TiCdCl6 (single layer), ionisation energy. Want 7.749 eV, within 0.060 eV. Will scan share of Cl replaced by Br. PBE calculations in GPAW 26.7.0. Settings are limited to 0, 16.7, 50, 83.3 and 100 %. Other values cannot be run.

First run at 50 %: 7.337 eV. Value too low so far. Direction unknown, so tried 83.3 %. Got 7.099 eV. Wrong direction. Next: 0 %, on the other side. It gives 7.858 eV. From a straight line through the last two results: about 12 %. Nearest setting, 16.7 %, gives 7.551 eV. There is no setting that works. 0 % gives a result on one side of 7.749 eV, 16.7 % on the other. Both are outside the tolerance. We keep 0 %, with 7.858 eV, as the closest. Between the two, a straight line reaches the target at about 6 %.